## Target basal-plane phonon-limited electron mobility at 300 K search in crystals that contain carbon

Using VASP 6.6.1 with r2SCAN, candidates from 13 crystals that contain carbon are calculated one by one until one has a basal-plane phonon-limited electron mobility at 300 K of 618.48 cm²/(V s) within 30.00 cm²/(V s). Mobilities combine HSE06 bands (VASP) with GGA electron–phonon couplings (Quantum ESPRESSO).

Each candidate's effective electron mass, known from earlier calculations, is shown in the table.

| candidate | structure | electron mass (mₑ) |
|---|---|---|
| Al4C3 | R-3m | 0.35 |
| Al2CS | P-4m2 | 0.27 |
| B2CS | I-42d | 0.35 |
| InSiCN | P3m1 | 0.23 |
| B2SeC | I-42d | 0.34 |
| Ti2CN4 | P-3m1 | 1.09 |
| Al2CO | I-42d | 0.38 |
| Al2TeC | I-42d | 0.29 |
| Al2CS | I-42d | 0.32 |
| Zr2CN4 | P-3m1 | 0.73 |
| SrAl2C2 | P-3m1 | 0.36 |
| B2TeC | I-42d | 0.26 |
| Al2CO | P-4m2 | 0.28 |

Earlier results for crystals that contain carbon show that those with a larger effective electron mass mostly have a lower basal-plane phonon-limited electron mobility at 300 K. This guides the choice.

The first candidate is Ti2CN4, and its basal-plane phonon-limited electron mobility at 300 K comes out as 36.64 cm²/(V s). With the value too low, Zr2CN4 is tried next for its smaller effective electron mass of 0.73 mₑ. Result: 48.87 cm²/(V s). Since the result falls short of the target, Al2TeC follows, with a smaller effective electron mass of 0.29 mₑ, and yields 626.53 cm²/(V s). That matches the target of 618.48 cm²/(V s), so this is the crystal the search was looking for. Total: three runs.